The task is to find the pressure at which AlCuAg (P3m1) has a volume per atom of 13.883 Å³. A result within 0.040 Å³ counts. We use PBEsol in SIESTA. The available settings are 0, 3, 6 and 9 GPa. No values in between can be computed here.

First try: 0 GPa. This gives 14.499 Å³. We are too high at the moment. Recall that pressure lowers the volume per atom. This points us to 3 GPa, which gives 14.164 Å³. From a straight line through the last two results, we expect the target near 5.5 GPa. The nearest setting on offer is 6 GPa. There we get 13.891 Å³. This is within the tolerance, and the search ends. In total we made three runs.